Suppose we want the mean nearest-neighbour distance of GaP (zinc blende) to be 2.357 Å, within 0.001 Å. At which biaxial strain in the (001) plane does this happen? We find out through calculations with PET-OMat-S, run in UPET 0.3.1. Only -3, -2, -1 and 0 % are available as settings for the runs, and any answer must be chosen from among them.

Our first calculation, at 0 %, yields 2.384 Å. Because the current value is too high, we need to push it the other way. Here a basic physical fact helps: stretching a crystal usually moves its atoms apart. Following it, we choose -1 % and obtain 2.375 Å. If we draw a straight line through the two most recent results, it meets the target near -3.0 %. We therefore run at -3 %, the closest available setting, and get 2.357 Å. That result is close enough to the target, 2.357 Å, and the search ends after three runs.